Aim: find the pressure at which Ti3NbSi2Ge2 (Pmmm) has a volume per atom of 14.938 Å³, within 0.040 Å³, using PBEsol in Quantum ESPRESSO. Settings are limited to 0, 2.5, 5 and 7.5 GPa.

A first run at 0 GPa yields 15.181 Å³. Because pressure lowers the volume per atom, a value that is too high points to 5 GPa as the next setting. It gives 14.667 Å³. A straight line through the last two runs reaches the target at about 2.4 GPa. The nearest available setting, 2.5 GPa, gives 14.914 Å³. The target, 14.938 Å³, is reached within tolerance, so the search ends here after three runs.